## Candidates from crystals that contain ruthenium with a prescribed density of states near the Fermi level

We sought, among 12 crystals that contain ruthenium, a crystal with a density of states near the Fermi level of 0.468 states/eV per atom, within 0.030 states/eV per atom. The density of states near the Fermi level was calculated for one candidate at a time with PBEsol in VASP.

Earlier calculations provide the mean nearest-neighbour distance for every candidate. These values are collected in the following table.

| candidate | structure | mean nearest-neighbour distance (Å) |
|---|---|---|
| RuW | R-3m | 2.7396 |
| Ta4Al3Ru | Im-3m | 2.7516 |
| NiCu2Ir2Ru3 | C222 | 2.5968 |
| RuWO4 | Cmmm | 1.9590 |
| LiRuP | P-62m | 2.3716 |
| TiCoPtRu | Pmmm | 2.6136 |
| TaRu3 | P6_3/mmc | 2.6907 |
| TiRuCN | P6_3mc | 2.0006 |
| ZrRuSb | half-Heusler | 2.7153 |
| GaRu2Bi | P2_1 | 2.5720 |
| Al2RhRu | P4/mmm | 2.5734 |
| Ta2Co3RhRu2 | C2/m | 2.6325 |

The choice of the next candidate draws on earlier results for crystals that contain ruthenium, in which a larger mean nearest-neighbour distance was mostly accompanied by a higher density of states near the Fermi level.

We began with NiCu2Ir2Ru3, obtaining a density of states near the Fermi level of 1.201 states/eV per atom.

The value lies above the target. The next candidate, TiRuCN, has a smaller mean nearest-neighbour distance of 2.0006 Å and yields 0.452 states/eV per atom.

The search thus ends with this crystal, whose value agrees with the target of 0.468 states/eV per atom within the tolerance.